### Which of the crystals of three elements has the wanted maximum zone-centre phonon frequency without LO shift?

Which crystal has a maximum zone-centre phonon frequency without LO shift of 197 cm⁻¹, within 20 cm⁻¹? There are 10 crystals of three elements to choose from. We calculate the maximum zone-centre phonon frequency without LO shift for one at a time, with PET-OMat-S in UPET 0.3.1. For every candidate we already know the mean atomic mass. The table gives it.

```
candidate,structure,mean atomic mass (u)
ZrMo2N3,Immm,54.2
CuAuI2,P3m1,128.6
CsPbBr3,cubic perovskite,116.0
Al7Cu2Ru5,P4/mmm,58.7
Zn2HgTe3,P1,119.0
FeCoNi2,Pmma,58.0
Al2Ni3Sb2,Cm,67.7
MgVN2,P6_3/mmc,25.8
ZrTa5C6,P-3m1,89.0
Al3In2Bi5,R3m,135.5
```

Earlier results for crystals of three elements show that those with a higher mean atomic mass mostly have a lower maximum zone-centre phonon frequency without LO shift. We use this to choose the next candidate.

Start with ZrMo2N3. Its maximum zone-centre phonon frequency without LO shift is 618 cm⁻¹.

The value is above the target. The next candidate should have a higher mean atomic mass. We take Zn2HgTe3, whose mean atomic mass is 119.0 u. The result is 197 cm⁻¹.

This crystal meets the target of 197 cm⁻¹. We stop after two runs.